Which of 8 crystals of space group Imm2 has a band gap of 1.0 eV, within 0.1 eV? We answer this by calculating the band gap with LDA in Quantum ESPRESSO, one candidate after the other. The crystal structures were relaxed beforehand with PBEsol, a different method from the one used for these values.

We already have the mean atomic mass for all candidates, as listed here.

| candidate | mean atomic mass (u) |
|---|---|
| YScGaN3 | 41 |
| HfTiWN3 | 75 |
| YScAlN3 | 34 |
| FeNiPd | 74 |
| HfNb3N4 | 64 |
| CoNiPt | 104 |
| YScInN3 | 48 |
| Sc2GeTe2Se2 | 82 |

For crystals of space group Imm2, earlier results suggest that the band gap is mostly smaller when the mean atomic mass is higher. The choice of candidates follows this trend.

We start with CoNiPt, which gives 0.0 eV. The result is below the target. We move to a crystal with a lower mean atomic mass, YScInN3 at 48 u, and obtain 1.1 eV. This crystal therefore meets the target of 1.0 eV, and the search is complete after two runs.